# A wanted elastic constant C11 among crystals that contain platinum

Goal: an elastic constant C11 of 197 GPa, with a tolerance of 10 GPa. Candidates: 16 crystals that contain platinum. Method: PET-OMat-S in UPET, one crystal per run. The volume per atom of every candidate is known from earlier calculations and listed below.

```
candidate,structure,volume per atom (Å³)
Mn2Co3Pt2,I4/mmm,12.2
FeNi5Pt2,P4/mmm,12.2
FeCo3Pt2,P3m1,12.8
CoCuPt,I4mm,13.0
Fe2CoPt,R3m,12.8
CoPtB2,I-4m2,9.4
Al6NiPtRh4,P4/mmm,13.5
AlNi2PtIr4,R-3m,13.7
Ni5Pt3Si4,P3m1,12.8
MnFe2Pt9,P4/mmm,15.0
FePdPt,P3m1,14.5
YZrPt4,F-43m,18.3
Co5Ni4Pt,P3m1,11.5
Li2AlPt,F-43m,13.8
CoCuPt,half-Heusler,15.0
InPt5Pb,P4/mmm,18.6
```

In earlier results on crystals that contain platinum, volumes per atom and elastic constants C11 mostly move in opposite directions: a larger volume per atom, a lower elastic constant C11. That guides the choice.

A first run on FeCo3Pt2 returns an elastic constant C11 of 347 GPa. Too high. A crystal with a larger volume per atom comes next: YZrPt4, at 18.3 Å³. It gives 254 GPa. To bring the value down, the next candidate has a larger volume per atom: InPt5Pb (18.6 Å³). It returns 191 GPa. This is the crystal that was looked for.